Which of 13 crystals of three elements has a mean nearest-neighbour distance of 2.5964 Å, within 0.0200 Å? We calculate the mean nearest-neighbour distance for one candidate at a time, with PET-OMat-S in UPET.

Each candidate comes with a known mean atomic mass, listed below.

```
candidate	mean atomic mass (u)
Zr8C3N5 (Cm)	52.24
Hf2CN (R3m)	95.75
FeNi4Pt (P3m1)	80.95
CoCuAs4 (P-1)	70.36
HfSiGe2 (P3m1)	87.96
MnCoAs (half-Heusler)	62.93
Li2WO4 (spinel)	37.39
Ga2SbN (P-4m2)	68.80
Hg7SeS6 (Imm2)	119.68
FeCoP (Pnma)	48.58
Li2VSe2 (Fmm2)	44.55
NiCu5Sn6 (R-3)	90.72
MgTiHg6 (P-6m2)	159.46
```

Earlier results for crystals of three elements show that those with a higher mean atomic mass mostly have a larger mean nearest-neighbour distance. We use this to guide the choice.

The search begins with HfSiGe2, at a mean nearest-neighbour distance of 2.4800 Å. Too low. Hf2CN has a higher mean atomic mass, 95.75 u. Its result is 2.1399 Å. The rule of thumb fails for Hf2CN. Its value moves the wrong way. The mean atomic mass explains only part of the trend. The search continues. We need a higher value, so we move to a higher mean atomic mass. MgTiHg6 has 159.46 u and gives 3.0205 Å. Fit a straight line to the last two results. The target sits at a mean atomic mass of about 128.78 u. Hg7SeS6, with 119.68 u, is the best match left and yields 2.6019 Å. This is the crystal we are looking for, so the search ends.